**Minimum direct gap among crystals of space group Pmn2_1**

Among 9 crystals of space group Pmn2_1, which has a minimum direct gap of 4.93 eV, within 0.20 eV? We calculate the minimum direct gap for one candidate after another with PBE in SIESTA.

Earlier calculations give the following values of mean nearest-neighbour distance for the candidates.

| candidate | mean nearest-neighbour distance (Å) |
|---|---|
| HfWO5 | 1.90 |
| YHO2 | 1.48 |
| AlHO2 | 1.37 |
| LuHO2 | 1.47 |
| GaHO2 | 1.39 |
| Ga2PCl | 2.46 |
| Al2PCl | 2.28 |
| GaAlAs2 | 2.49 |
| In2PCl | 2.67 |

Earlier results for crystals of space group Pmn2_1 show that those with a larger mean nearest-neighbour distance mostly have a smaller minimum direct gap. This guides the choice of the next candidate. We begin with In2PCl and obtain 0.53 eV. The result falls short of the target. We therefore choose YHO2, whose mean nearest-neighbour distance is smaller (1.48 Å), and obtain 5.00 eV. The result meets the target of 4.93 eV, so this is the crystal that was looked for.